Target: a mean nearest-neighbour distance of 1.5409 Å for BeO (P4_2/mnm), within 0.0030 Å. The setting varied is thickness of a film with (110) faces, and the mean nearest-neighbour distance is calculated with PBEsol using Quantum ESPRESSO. Runs are available only at 4.9, 8.2, 11.4 and 14.7 Å.

Starting at 11.4 Å yields 1.5878 Å.

Too high. With only one point the direction is unclear, so 4.9 Å was tried next, giving 1.5404 Å. This lies within tolerance of the target of 1.5409 Å, and the search ends after two runs.